To find the biaxial strain in the (001) plane at which Sr2Cu2SiGe (Pmm2) has a density of states near the Fermi level of 0.539 states/eV per atom (within 0.004 states/eV per atom), I did a series of PBEsol runs with VASP. We can run at -2, -1, 0, +1 and +2 %, but not at anything in between or beyond those.

A first calculation at +2 % came out at 0.504 states/eV per atom. The opening run took the setting at one limit of the range and fell short. Every remaining candidate therefore lay on one side, and +1 % came next, giving 0.542 states/eV per atom.

That falls within the tolerance, so no further runs were needed. Interpolating between the runs, exactly 0.539 states/eV per atom would be reached at about +1.08 %.